The question is which of 8 crystals that contain oxygen has a band gap of 1.88 eV, within 0.20 eV. I answer it by calculating the candidates one after another with r2SCAN+rVV10 in VASP.

Here is the mean atomic mass of every candidate, known in advance.

```
candidate	mean atomic mass (u)
SnO (NiAs type)	67.4
Mg3PbO4 (Pm)	43.0
SiO2 (rutile)	20.0
TlSbO2 (R-3m)	89.5
Al2O3 (Pnnm)	20.4
HfIn4SiO6 (C2)	63.5
Ge2SnO3 (Cmmm)	52.0
SnO2 (rutile)	50.2
```

For crystals that contain oxygen, the band gap is mostly smaller where the mean atomic mass is higher, according to earlier results. This guided my choice. The first calculation, for SiO2, gives 6.56 eV. Above target, so the next candidate is SnO, with a higher mean atomic mass of 67.4 u. It gives 0.00 eV. From a linear estimate over the last two runs, the mean atomic mass should be about 53.8 u. The closest remaining candidate is Ge2SnO3 at 52.0 u, which gives 0.00 eV. Since the result is too low, I moved to Mg3PbO4, whose mean atomic mass is lower at 43.0 u. The result is 1.81 eV. I therefore ended the search here, since this is the crystal I set out to find.